### Which strain along [1-100] under uniaxial stress brings AuPd (R-3m) to the wanted density?

We look for the strain along [1-100] under uniaxial stress at which the density of AuPd (R-3m) reaches 15.861 g/cm³, within 0.006 g/cm³, and answer this with EAM calculations in LAMMPS. At present the workflow accepts just the settings -1.2, 0, +1.2 and +2.4 %.

The first run, at -1.2 %, gives 15.932 g/cm³. The last run leaves the value too high. It is known that stretching a crystal usually lowers its density. Accordingly, the next run takes +1.2 %, giving 15.859 g/cm³. This is within the tolerance, so the search ends. If we interpolate between the runs, exactly 15.861 g/cm³ falls at about +1.13 %.